Among 14 crystals that contain zirconium, we look for one whose formation energy comes to −2.8284 eV/atom, allowing 0.1000 eV/atom. The formation energy is obtained with PBE in Quantum ESPRESSO, candidate by candidate. Already available for all candidates is the mean atomic mass, listed in the following table.

```
candidate           mean atomic mass (u)
SrZrAu2Se4 (Imm2)                    111
Ba2ZrHfSO5 (Imma)                     66
ZrHfNbN3 (Imm2)                       67
Sr2ZrFeO6 (Fm-3m)                     42
ZrCu6Mo (Pmm2)                        71
LiYZr2O6 (Amm2)                       37
Zr4TiN5 (C2/m)                        48
ZrTi3Se8 (Cmmm)                       72
ZrSi3O8 (P2/m)                        25
Zr2InTe3 (P-3m1)                     113
Zr2NbN3 (C2/c)                        53
ZrInAuPd (P4mm)                      127
Zr3HfO8 (C2/c)                        48
Zr2VRe3 (P6_3/mmc)                   132
```

Among crystals that contain zirconium, a higher mean atomic mass has mostly gone together with a higher formation energy in earlier results, and the search makes use of this.

A first calculation, for Zr2InTe3, yields a formation energy of −0.5907 eV/atom. Above the target as it is, this result calls for a crystal with a lower mean atomic mass. The choice falls on Sr2ZrFeO6, with 42 u, which gives −2.6140 eV/atom. A straight line through the last two results puts the target at a mean atomic mass of about 34 u. Of the crystals left, LiYZr2O6 comes nearest, at 37 u, and gives −3.0922 eV/atom. No further candidate remains whose mean atomic mass lies between 37 u and 42 u, the range in which the results so far and the rule of the search locate a crystal with −2.8284 eV/atom. The best approach to it was made by Sr2ZrFeO6, at −2.6140 eV/atom, and the search is concluded.